# Fermi velocity among crystals that contain iron

Which of 13 crystals that contain iron has a Fermi velocity of 2.32 ×10⁵ m/s, within 0.08 ×10⁵ m/s? Candidates are calculated one by one with LDA in Quantum ESPRESSO. The crystal structures used here had been relaxed with PBEsol. Candidates with their known mean atomic mass:

```
candidate  structure  mean atomic mass (u)
Fe2NiPt       I4/mmm                  91.4
FePt         WC type                 125.5
MnFeNi2         Pmmm                  57.0
FeCoPd          P3m1                  73.7
FeCo2Ni       I4/mmm                  58.1
AlFePdRh        Pmmm                  73.0
GaFe2Co      Heusler                  60.1
MnFe3           R-3m                  55.6
Fe2SbTe        P-6m2                  90.3
Fe2CoPd       P4/mmm                  69.3
FeNiPd          Imm2                  73.7
Mn2FeCo       P4/mmm                  56.2
FeNiPdPt        P2/m                 104.0
```

Guide for the selection: in earlier results for crystals that contain iron, mean atomic masses and Fermi velocities mostly rise together.

First candidate: MnFeNi2. Fermi velocity: 2.12 ×10⁵ m/s. The result is below target, so GaFe2Co, with a higher mean atomic mass of 60.1 u, is next. It gives 2.37 ×10⁵ m/s. Match found after two runs: this is the crystal that was sought.